At which strain along [001] under uniaxial stress does the minimum direct gap of PbSe (rock salt) reach 0.576 eV, within 0.004 eV? Runs with HSE06@PBE in GPAW answer this. The structures used here had earlier been relaxed with PBEsol. The available settings are 0, +1.5, +3 and +4.5 %. No other setting can be run.

First, 0 %: the run gives 0.529 eV. Since the first run already used an end setting and fell short, the remaining candidates all lie on one side of it. Of these, +1.5 % was tried next and gave 0.573 eV. Since the result is within the tolerance, the search ends.